Which of these 12 films that contain selenium comes to an ionisation energy of 4.621 eV within 0.060 eV? Candidates are taken one at a time, with r2SCAN calculations in VASP. For each candidate, the mean nearest-neighbour distance from previous calculations is listed below.

```
candidate         crystal structure    film  mean nearest-neighbour distance (Å)
CdSe(10-10)                wurtzite   7.6 Å                                2.586
NaCrSe2(11-20)                 R-3m   7.3 Å                                2.568
Zn2TeSe(11-20)                 P3m1   8.4 Å                                2.454
Zn2BeSeS2(010)                 Imm2  16.7 Å                                2.195
Cd4Te2SeS(11-20)                R3m   6.6 Å                                2.639
InCuSe2(110)                  I-42d   8.2 Å                                2.417
SrMgSe2(110)                 P4/mmm   8.9 Å                                2.806
PbSe(001)                 rock salt   9.3 Å                                2.988
RuSe2(001)                     Pa-3  12.0 Å                                2.425
ZrSe2(100)                   Pca2_1  13.3 Å                                2.604
CdHgSeS(11-20)                  R3m   8.5 Å                                2.521
Mg3Se2S(11-20)                 P3m1   6.2 Å                                2.448
```

As a guide: in earlier results for films that contain selenium, a larger mean nearest-neighbour distance usually came with a lower ionisation energy. A first run on Mg3Se2S(11-20) returns an ionisation energy of 6.145 eV. Since that is too high, PbSe(001) is run next for its larger mean nearest-neighbour distance (2.988 Å). It gives 4.633 eV. This crystal is the one sought, and the search ends.